Among 12 crystals that contain silver, we looked for a Young's modulus of 260.80 GPa to within 3.00 GPa, calculating one candidate at a time with PBEsol in the unnamed code. The table below lists the formation energy of each candidate, taken from earlier calculations.

| candidate | structure | formation energy (eV/atom) |
|---|---|---|
| Ag6TeO6 | R-3 | -0.37 |
| TiAgRhRu | F-43m | -0.07 |
| Ag2GeTe3 | Cmc2_1 | -0.01 |
| NaAgTe | P4/nmm | -0.52 |
| TlCd2AgSe4 | I-42m | -0.35 |
| CuAg2Sn | I-4m2 | 0.04 |
| BeAg2GeS4 | I-4 | -0.46 |
| Al3Ag | I4/mmm | 0.01 |
| Zn2AlAgTe4 | I-42m | -0.35 |
| CuAg | WC type | 0.14 |
| AgMo3 | Cu3Au type | 0.38 |
| Cs4Ag3AuO4 | Fmm2 | -0.81 |

Among crystals that contain silver, a higher formation energy had mostly gone with a higher Young's modulus in earlier results, and we chose candidates accordingly.

For Ag2GeTe3, the first candidate, the result was 39.36 GPa. Too low. The next candidate, AgMo3, had a higher formation energy of 0.38 eV/atom and came out at 259.05 GPa. This was the crystal we were looking for, so the search ended after two runs.